The aim is to find the pressure for which TiTaNb2Cu4 (P4mm) has a mean nearest-neighbour distance of 2.590 Å, to within 0.003 Å. Calculations with SevenNet-l3i5, carried out in SevenNet 0.13.0, serve this purpose. Calculations can be performed only at the following settings: 0, 4, 8 and 16 GPa.

The starting point is 0 GPa, which gives 2.638 Å.

It is known that pressure usually brings the atoms closer together. As the value at this stage is too high, the search proceeds to 4 GPa, which gives 2.615 Å.

The last two runs, joined by a straight line, indicate the target at roughly 8.3 GPa. The closest setting that can be used is 8 GPa, where the result is 2.592 Å.

This agrees with the target within the tolerance, so no further calculation is required.